The question is which of 14 crystals of four elements has a band gap of 2.65 eV, within 0.10 eV. We calculate the band gap one candidate at a time with HSEsol in VASP. The geometries were taken as relaxed with PBE, a different method from the one used for these results. Here is the known mean atomic mass for every candidate.

```
candidate,mean atomic mass (u)
GeSnSb2Te5 (Cm),119.2
Zn2Cd2SeS3 (P3m1),66.3
ZnHg2Te2S (P3m1),125.6
Ba2CaOsO6 (Fm-3m),60.1
ZrTi2Pb3O9 (P4/mmm),63.5
Ga4SbAsP2 (Cm),67.2
Al5In3As2P6 (C2),50.9
YSc2InN4 (I4/mmm),43.7
SrHgPCl (Pmm2),88.7
SrGeTeS6 (P312),53.4
InPb2BiO6 (Fm-3m),83.4
Ba2TaRuO6 (P4/mmm),65.3
Ti2MnNiO6 (R3),30.5
TiGeAs2O (P2_1),57.3
```

Earlier work on crystals of four elements gives a useful rule of thumb: higher mean atomic mass, mostly smaller band gap. That is what steers the next pick.

First up is ZnHg2Te2S, with a band gap of 0.00 eV. We fell short, so the next pick has a lower mean atomic mass. That is SrGeTeS6, with 53.4 u, giving 0.68 eV. Since the value is too low, we try Ti2MnNiO6, which has a lower mean atomic mass of 30.5 u. Result: 2.64 eV. This is the crystal we were looking for, so the search stops after three runs.